For SiO2 (Pa-3), the mean nearest-neighbour distance depends on pressure. Which value gives 1.8078 Å, within 0.0005 Å? HSE06 calculations in the unnamed plane-wave code decide. For this search, the available settings are 0, 1.5, 3 and 6 GPa. Values in between cannot be calculated.

Run one is at 0 GPa. It yields 1.8102 Å. Here the result is too high. It is known that pressure usually brings the atoms closer together. Following this, we try 3 GPa. It yields 1.8053 Å. Draw a straight line through the last two results. It hits the target at about 1.5 GPa. We run the nearest setting, 1.5 GPa, and get 1.8077 Å. The result matches 1.8078 Å within the tolerance. We stop here.